Locating the share of O replaced by S at which CdAl2O4 (spinel) reaches a target mean nearest-neighbour distance

Using MACE with MACE-MPA-0, we locate the share of O replaced by S at which CdAl2O4 (spinel) reaches a mean nearest-neighbour distance of 2.17 Å to within 0.02 Å. The available settings are limited to 0, 25, 50, 87.5 and 100 %.

The first run, at 100 %, gives 2.46 Å. The result at the extreme setting exceeds the target, which leaves settings on a single side. Of these, 87.5 % is the next to run, and it returns 2.32 Å. We extend the step to 25 %, since the last change is in the right direction but insufficient. The result is 2.07 Å. A linear estimate from the last two runs places the target near 50 %. We run the closest available setting, 50 %, and obtain 2.16 Å. This lies within the tolerance of the target, and the search ends here.